Which thickness of a film with (001) faces brings the work function of ZrSi2 (Cmcm) to 4.33 eV, give or take 0.01 eV? The answer comes from PBEsol calculations in GPAW. At present, the runs are limited to 3.7, 5.5, 7.3 and 9.1 Å.

The search opens with a run at 3.7 Å, which gives 4.22 eV. With the first run at an extreme setting and a result below the target, there is no room to go further out. The search continues with 5.5 Å and obtains 4.31 eV. Moving the same way, only further, the next run is at 7.3 Å and gives 4.33 eV. That result is close enough to 4.33 eV, and the search stops after three runs.

In the order in which they were made, the runs described above are as follows.

| thickness (Å) | work function (eV) |
|---|---|
| 3.7 | 4.22 |
| 5.5 | 4.31 |
| 7.3 | 4.33 |